## Which biaxial strain in the (001) plane gives ZnTe (zinc blende) the band gap we want?

Using PBE in GPAW, we search for the biaxial strain in the (001) plane at which the band gap of ZnTe (zinc blende) equals 1.134 eV within 0.006 eV. In this exercise, calculations are limited to -1, 0, +1 and +2 %.

Starting at 0 %, we obtain 1.119 eV.

Too low so far. Since one run says nothing about the direction, we add a run at +2 %. It gives 0.937 eV.

That moved away from the target. We therefore turn around and try −1 %, which gives 1.134 eV.

This is within the tolerance, so the search ends here.

To keep track, every run mentioned above is listed here in the order in which it was made.

| strain (%) | band gap (eV) |
|---|---|
| 0 | 1.119 |
| 2 | 0.937 |
| −1 | 1.134 |